## Search for the thickness of a film with (100) faces at which WMoSi2Ge2 (C2/m) reaches a given surface energy

Goal: a surface energy of 2.016 J/m² for WMoSi2Ge2 (C2/m), within 0.008 J/m², by varying the thickness of a film with (100) faces. All runs use PBEsol in VASP. Runs are possible only at 4, 8, 12 and 16 Å.

A first run at 8 Å yields 2.128 J/m². The result lies above the target, and a single run gives no direction. The run at 4 Å gives 2.019 J/m². With this result inside the tolerance, the search for 2.016 J/m² is complete.